### Volume per atom of Ti4Si3Ge (P2/m) as a function of biaxial strain in the (001) plane

We look for the biaxial strain in the (001) plane at which Ti4Si3Ge (P2/m) has a volume per atom of 15.20 Å³, within 0.02 Å³. The runs use PBE in GPAW. Admissible settings: -1, -0.5, 0, +0.5 and +1 %. No intermediate values can be computed.

A first calculation at 0 % returns 15.11 Å³. The current result is too low. It is known that stretching a crystal usually gives it more volume. The search therefore moves to +1 %, which yields 15.27 Å³. A straight line through the last two runs reaches the target at about +0.56 %. The nearest available setting is +0.5 %, which gives 15.19 Å³. The deviation from the target 15.20 Å³ is within the tolerance. The search ends here.